### Finding the biaxial strain in the (111) plane at which HgSe (zinc blende) reaches a target mean nearest-neighbour distance

Target: a mean nearest-neighbour distance of 2.691 Å ± 0.002 Å for HgSe (zinc blende). Runs with r2SCAN in VASP 6.6.1 vary the biaxial strain in the (111) plane until the target is met. Runs are possible only at -2.4, -1.2, 0, +1.2 and +2.4 %.

The first run, at 0 %, gives 2.682 Å. Because stretching a crystal usually moves its atoms apart, a value that is too low calls for a step toward +1.2 %. That run yields 2.691 Å. The result is close enough to the target of 2.691 Å. The search stops here.